For WTe2 (single layer), we looked for the strain along a shortest lattice vector under uniaxial stress at which the effective electron mass was 0.267 mₑ, give or take 0.002 mₑ. We ran SCAN in GPAW at one setting after another. We restricted ourselves to -3, -1.5, 0, +1.5 and +3 %, because no calculations could be carried out at any other setting.

At 0 %, the first calculation gave 0.276 mₑ.
That was too high. To learn which way the value changed, we ran a second calculation at +1.5 %, which gave 0.267 mₑ.
This was within the tolerance, so the search stopped here.